Which of 12 films with (110) faces has an electron affinity of 1.574 eV, within 0.100 eV? To answer this, we calculate the electron affinity with HSE06@PBE in GPAW 26.7.0, one candidate at a time. Before these calculations, the structures had been relaxed with another method, r2SCAN. Earlier calculations already give the band gap of each candidate, as listed in the table below.

| candidate | crystal structure | film | band gap (eV) |
|---|---|---|---|
| SnO2(110) | rutile | 10.1 Å | 2.2 |
| SrS(110) | rock salt | 12.7 Å | 3.1 |
| BAs(110) | zinc blende | 15.2 Å | 1.1 |
| Ba2YNbO6(110) | Fm-3m | 9.0 Å | 3.9 |
| Rb2ICl(110) | P4/mmm | 8.8 Å | 4.4 |
| K2NaAlF6(110) | Fm-3m | 8.6 Å | 7.4 |
| SrCaOsH6(110) | F-43m | 7.8 Å | 2.9 |
| MgSe(110) | zinc blende | 10.5 Å | 3.6 |
| Li2S(110) | antifluorite | 8.1 Å | 4.5 |
| Na2Se(110) | antifluorite | 14.5 Å | 2.9 |
| BeSe(110) | zinc blende | 3.7 Å | 4.5 |
| Cs2PtBr6(110) | Fm-3m | 11.3 Å | 2.4 |

Among films with (110) faces, earlier results show a general pattern: where the band gap is larger, the electron affinity is mostly smaller. This helps guide the search. The first candidate is BAs(110), with an electron affinity of 4.383 eV. This is too high, so a crystal with a larger band gap comes next: Ba2YNbO6(110), with 3.9 eV. It gives 2.663 eV. This is above the target. A larger band gap should help. Li2S(110) has a band gap of 4.5 eV, and its result is 1.569 eV. Since the result lies within the tolerance of the target, this is the crystal we were searching for.